## Matching the density of GaIn3TeSe3 (P3m1) to a target by changing the pressure

This section finds the pressure that gives GaIn3TeSe3 (P3m1) a density of 5.65 g/cm³. The tolerance is 0.02 g/cm³. PET-OMat-S+D3(BJ) calculations in UPET are used. The choice of setting is limited to 0, 0.5, 1 and 2 GPa.

The first run, at 2 GPa, gives 5.80 g/cm³. The value so far is too high. Since pressure raises the density, the next setting is 1 GPa. It gives 5.64 g/cm³. This lies within the tolerance. The search stops here, after two runs.